In this example we search 15 crystals with the wurtzite structure for one with a minimum direct gap of 0.47 eV, within 0.10 eV. Each candidate's minimum direct gap is calculated in turn with B3LYP in PySCF. Before these calculations, the crystal structures were relaxed with a different method, PBEsol. We can make use of the mean atomic mass, which is known for every candidate and given in this table.

| candidate | mean atomic mass (u) |
|---|---|
| ZnTe | 96 |
| InSb | 118 |
| AlSb | 74 |
| ZnO | 41 |
| GaP | 50 |
| SiGe | 50 |
| InN | 64 |
| GaSb | 96 |
| CdO | 64 |
| GaAs | 72 |
| InP | 73 |
| AlN | 20 |
| ZnSe | 72 |
| GaN | 42 |
| HgTe | 164 |

We can use earlier results for crystals with the wurtzite structure here: those with a higher mean atomic mass mostly have a smaller minimum direct gap, so this guides the choice. First, SiGe: the calculation gives 1.68 eV. That is too high, so we pick a crystal with a higher mean atomic mass: InP, whose mean atomic mass is 73 u. It gives 1.79 eV. The result for InP has moved away from the target, against the rule of thumb, so mean atomic mass is not all that counts. We carry on with the search. We are above the target, so we go to ZnTe, whose mean atomic mass is higher at 96 u. This gives 2.66 eV. With ZnTe, we have moved away from the target despite the rule of thumb. The mean atomic mass alone does not decide the result, and we carry on searching. We are above the target, so we go to HgTe, whose mean atomic mass is higher at 164 u. This gives 0.50 eV. The result is near enough to 0.47 eV, and this crystal is the one we wanted.